The effective electron mass of 13 crystals that contain cadmium is to be calculated with PBE+D3(BJ) in VASP, one candidate at a time, until one meets 0.37 mₑ within 0.01 mₑ. The calculations start from structures that had already been relaxed with PBEsol.

For each candidate, the band gap has already been calculated, and these values are collected in the following table.

| candidate | structure | band gap (eV) |
|---|---|---|
| ZnCdSiO4 | Imma | 1.18 |
| Cd2As3I | C2/c | 0.81 |
| MgZn2CdS4 | P3m1 | 1.92 |
| Zn5CdSe2S4 | Cm | 1.47 |
| Na3Li3CdBr8 | C2/m | 3.39 |
| Zn5CdTeSeS4 | Cm | 1.03 |
| Li6CdBr8 | Fm-3m | 3.32 |
| MgCdSeS | Cm | 1.63 |
| MgZn2Cd3O6 | P3m1 | 0.36 |
| ZnCdGeO4 | Imma | 0.70 |
| MgZn2CdO4 | R3m | 0.57 |
| Na4Li2CdBr8 | I4/mmm | 3.43 |
| MgCd2HgTe4 | Cm | 0.75 |

For crystals that contain cadmium, earlier results indicate that the effective electron mass is mostly larger where the band gap is larger, and the search made use of this. We begin with MgZn2Cd3O6, which gives 0.16 mₑ. This is too low, so a crystal with a larger band gap comes next: Li6CdBr8, whose band gap is 3.32 eV. It gives 0.36 mₑ. The search thus ends with this crystal as the one that was sought.